**Crystals that contain cadmium with a specified formation energy**

Which of the 11 crystals that contain cadmium has a formation energy of −0.4151 eV/atom, to within 0.0400 eV/atom? Calculations with PBE in CP2K 2026.2 answer this, taking one candidate at a time. The mean nearest-neighbour distance of each candidate is known from earlier calculations and is listed below.

```
candidate,structure,mean nearest-neighbour distance (Å)
Cd3AsP,Cmme,2.73
Zn2Cd2GeSn3O12,R3,2.04
Cd6Te5Se,P31m,2.81
Cd6Se5S,P2/m,2.81
HfCdSbN,P3m1,2.27
Mg3CdS4,P-6m2,2.53
CdCoO2,P4/mmm,2.25
Cd4Se3S,Pm,2.63
Zn3CdTeSe3,Pmm2,2.56
CdPb5Te6,C2/m,3.20
ZrCdN2,R-3m,2.31
```

Rule from earlier results, limited to crystals that contain cadmium: a larger mean nearest-neighbour distance mostly goes with a higher formation energy. This rule guides the choice. The first run, on Cd6Se5S, yields −0.5173 eV/atom. Since the value lies below the target, CdPb5Te6 is chosen for its larger mean nearest-neighbour distance of 3.20 Å. It yields −0.3897 eV/atom. This crystal is the one sought, and the search ends after two runs.